The density of ZrO2 (fluorite) as a function of pressure

This search seeks the pressure for which ZrO2 (fluorite) has a density of 6.442 g/cm³, with a tolerance of 0.010 g/cm³. Each run is a PBEsol calculation performed in Quantum ESPRESSO 7.5. Within this study, a crystal can be evaluated at 0, 3, 6 and 9 GPa only.

A first calculation is made at 0 GPa and returns 6.299 g/cm³. So far the value is too low. It is known that pressure raises the density. The search therefore moves to 3 GPa, and the result is 6.372 g/cm³.

The last two results, joined by a straight line, point to about 5.9 GPa. Calculation at the nearest available setting, 6 GPa, returns 6.442 g/cm³. With this result inside the tolerance, the search is complete after three runs.